At which biaxial strain in the (0001) plane does the volume per atom of Si3Ge (R3m) come to 20.2 Å³, within 0.1 Å³? Calculations with PET-OMat-S in UPET 0.3.1 answer this. The accessible settings are limited to -3, -1.5, 0, +1.5 and +3 %.

The search starts at 0 %, which gives 21.1 Å³. Status: too high. Because stretching a crystal usually gives it more volume, the search moves to −1.5 %, which yields 20.6 Å³.

From a straight line through the two latest results, the target falls at roughly −2.7 %. The closest available setting is −3 %. It yields 20.1 Å³. This is within tolerance of the target, and the search ends.